Among 10 crystals of space group P3m1, a crystal is sought whose effective electron mass is 0.09 mₑ, within 0.01 mₑ. Each candidate is calculated in turn with TPSS, using VASP 6.6.1.

The table below lists the band gap for each candidate, taken from earlier calculations.

\begin{tabular}{lr}
\hline
candidate & band gap (eV) \\
\hline
InAlN2 & 0.8 \\
Al2Ga3InP6 & 1.1 \\
Pb2SeS & 1.3 \\
Mg2HgSeS2 & 0.8 \\
Ga3InN4 & 0.5 \\
MgPb2Se2S & 0.4 \\
Al2Ga3InAs6 & 0.3 \\
Ga3InP4 & 0.9 \\
HfSiC2 & 1.2 \\
AlGa2N3 & 2.2 \\
\hline
\end{tabular}

Previous calculations on crystals of space group P3m1 show a tendency for the effective electron mass to be larger when the band gap is larger, and this informs the selection.

The first candidate is AlGa2N3, whose effective electron mass comes out as 0.19 mₑ.

Since the result is too high, Pb2SeS is chosen next for its smaller band gap of 1.3 eV. The result is 0.30 mₑ.

Against the rule of thumb, Pb2SeS lies further from the target. Other factors besides the band gap evidently play a part, and the search goes on. Since the result is too high, Al2Ga3InAs6 is chosen next for its smaller band gap of 0.3 eV. The result is 0.05 mₑ.

From a straight line through the last two points, a band gap of about 0.5 eV is expected to meet the target. Ga3InN4 comes closest at 0.5 eV and gives 0.09 mₑ.

With the target at 0.09 mₑ, this result is close enough, and the search concludes with this crystal.